I sought the biaxial strain in the (001) plane at which the mean nearest-neighbour distance of HfTi3Si8 (C222) comes to 2.554 Å with a tolerance of 0.002 Å, running LDA calculations in GPAW 26.7.0 at several settings. The available data are limited to the settings -1, 0, +1 and +2 %.

A first calculation at 0 % yields 2.521 Å.

It is known that stretching a crystal usually moves its atoms apart. With the current value too low, this points me towards +2 %, where the result is 2.553 Å. This lies within the tolerance of the target, so I end the search here, after two runs.